Biaxial strain in the (001) plane as a means of setting the density of WMoO6 (P4/nmm)

This study seeks the biaxial strain in the (001) plane that brings the density of WMoO6 (P4/nmm) to 5.302 g/cm³, within 0.006 g/cm³, by means of SevenNet-l3i5 calculations with SevenNet. The set of settings at which runs were possible comprises -1, -0.5, 0, +0.5 and +1 % and no others.

A first calculation is made at 0 %, giving 5.343 g/cm³. The current value is too high. As stretching a crystal usually lowers its density, the appropriate next setting is +0.5 %, for which the calculation returned 5.318 g/cm³. From a linear estimate through the last two points, the target is expected near +0.82 %. We therefore run at +1 %, the closest available setting, and obtain 5.290 g/cm³. With the target of 5.302 g/cm³ falling between the results for +0.5 % and +1 %, and no further setting available between them, the search ends without a result inside the tolerance. The nearest value, 5.290 g/cm³, is obtained for +1 %. By linear interpolation, the target would correspond to approximately +0.79 %.